The share of Mn replaced by Zn at which the lattice parameter a of MnFe (CsCl type) reaches 2.7440 Å, within 0.0005 Å, is sought by calculations with LDA in the unnamed code. Runs are restricted to 0, 6.25, 12.5 and 25 %.

A value of 2.7456 Å results from the initial run at 12.5 %. The value exceeds the target. Since the direction is not known from a single run, a second run is made at 0 %, giving 2.7414 Å.

From a straight line through the two most recent results, the target is expected near 7.7 %. At 6.25 %, the closest available setting, 2.7429 Å is obtained. Neither 6.25 % nor 12.5 % gives a result within the tolerance, although the target of 2.7440 Å lies between them and no setting exists between the two. The best of them is 6.25 %, at 2.7429 Å. A straight line between their results meets 2.7440 Å at about 8.8 %.